# Tuning the ionisation energy of ZnSiN2 (P3m1) by thickness of a film with (11-20) faces

This search determines the thickness of a film with (11-20) faces that brings the ionisation energy of ZnSiN2 (P3m1) to 5.54 eV, within 0.02 eV. Calculations use LDA and are performed in GPAW 26.7.0. Structures used in these calculations had been relaxed with PBE. Runs are available only at the following settings: 4.6, 6.1, 7.7 and 9.2 Å.

First run: setting 6.1 Å, result 5.73 eV.

The value is too high, and the direction of change is not yet known. A second run at 7.7 Å gives 5.54 eV. The search is terminated: the tolerance is satisfied after two runs.